## Volume per atom of Li2Te (antifluorite) as a function of strain along [001] under uniaxial stress

This section determines the strain along [001] under uniaxial stress at which the volume per atom of Li2Te (antifluorite) reaches 22.962 Å³, within 0.020 Å³, using PET-MAD-S 1.6 calculations in UPET. Calculations are available only at the settings 0, +0.75, +1.5 and +2.25 %.

The opening run is made at 0 % and gives 22.837 Å³. It is known that stretching a crystal usually gives it more volume. As the result so far is too low, the search moves to +1.5 %, where the value is 23.017 Å³. By a linear estimate through the last two points, the target lies at about +1.04 %. The next run therefore uses +0.75 % and gives 22.930 Å³. Between the neighbouring settings +0.75 % and +1.5 % the result passes the target of 22.962 Å³, yet neither value is within the tolerance. The best available approximation is +0.75 %, which gives 22.930 Å³. Linear interpolation places the target at roughly +1.03 %.